# Searching among films that contain indium for a chosen electron affinity

To find which of 12 films that contain indium reaches an electron affinity of 4.241 eV within 0.060 eV, candidates are calculated in turn with PBE in GPAW. Earlier calculations provide the band gap for every candidate. These values are collected in the following table.

```
candidate,crystal structure,film,band gap (eV)
AlIn2AsP2(100),Imm2,8.3 Å,1.452
GaInS3(010),Cm,5.8 Å,1.899
InP(10-10),wurtzite,10.9 Å,0.967
InI(010),–,"12 Å, In at the surface",1.409
InCuO2(11-20),R-3m,10.1 Å,0.212
GaInBiI(10-10),P6_3mc,4.4 Å,0.504
GaInBiAs(11-20),R3m,6.7 Å,0.251
InCuSeS(010),Cc,4.0 Å,1.365
GaInTeSe(100),C2,4.2 Å,1.298
CuInS2(110),I-42d,7.9 Å,0.677
Ba4In2Te2S5(100),P4/mbm,4.2 Å,1.636
In2BiSb(11-20),–,"7 Å, Bi at the surface",0.230
```

The search is guided by a trend seen in earlier results for films that contain indium, where a larger band gap mostly comes with a smaller electron affinity.

The first calculation, for GaInBiI(10-10), yields an electron affinity of 4.499 eV. To bring the value down toward the target, we move to a larger band gap with CuInS2(110), whose band gap is 0.677 eV. Its result is 4.438 eV. A straight line through the last two results puts the target at a band gap of about 1.236 eV. Of the crystals left, GaInTeSe(100) comes nearest (1.298 eV), and it gives 3.990 eV. Joining the last two results with a straight line points to a band gap of about 0.950 eV. Among those still untried, InP(10-10) (0.967 eV) is nearest, and its result is 4.202 eV. This is the crystal the search was looking for, so no further candidates need to be checked.